This search looks for the biaxial strain in the (0001) plane that brings the minimum direct gap of WMo3Se4S4 (P3m1) to 1.148 eV, to within 0.030 eV, using r2SCAN+D3(BJ) calculations in VASP 6.6.1. Runs are available only at the following settings: -2, -1, 0, +1 and +2 %.

At 0 %, the first run yields 1.004 eV.

Too low, but a single run cannot show which way to move. The second run, at -1 %, yields 1.136 eV. The result matches the target 1.148 eV within the tolerance, so no further runs are needed.